Here the task is to find, among 12 crystals that contain selenium, a crystal with a mean nearest-neighbour distance of 2.65 Å, within 0.02 Å. The mean nearest-neighbour distance is calculated in GPAW with PBE+D3(BJ), candidate by candidate.

Below, each candidate is listed with its mean atomic mass, which is already known.

| candidate | structure | mean atomic mass (u) |
|---|---|---|
| Ta2Pt2Se7S | Pm | 111 |
| Sn4TeSe6S | Cm | 92 |
| Ti2VSe4S2 | P3m1 | 59 |
| HfTeSe | P2/m | 128 |
| SnTeSe | P6_3mc | 108 |
| VWMo2Se8 | P-6m2 | 88 |
| AlGa3In4Se4S4 | Pm | 71 |
| Sb8Te10SeS | P-1 | 118 |
| Nb2TeSe3 | P-6m2 | 92 |
| Hf4TeSe6S | P3m1 | 112 |
| GaCuTeSe | P-3m1 | 85 |
| As2Se2O | P4/nmm | 65 |

Earlier results for crystals that contain selenium show that those with a higher mean atomic mass mostly have a larger mean nearest-neighbour distance. This relation guides the choice among the candidates. First, GaCuTeSe is calculated. Its mean nearest-neighbour distance comes out as 2.44 Å. The result is too low. The next candidate therefore has a higher mean atomic mass: Ta2Pt2Se7S, at 111 u, which gives 2.50 Å. To raise the value, a crystal with a higher mean atomic mass is needed. HfTeSe, with 128 u, gives 2.74 Å. By a linear estimate, a mean atomic mass of about 122 u should meet the target. Among the remaining crystals, Sb8Te10SeS lies nearest with 118 u. Its result is 2.98 Å. Contrary to the rule of thumb, the result for Sb8Te10SeS moved away from the target. The mean atomic mass does not settle the matter, so further candidates follow. Since the value is too high, Hf4TeSe6S is chosen next for its lower mean atomic mass of 112 u. It yields 2.64 Å. This crystal is therefore the one sought, and the search ends.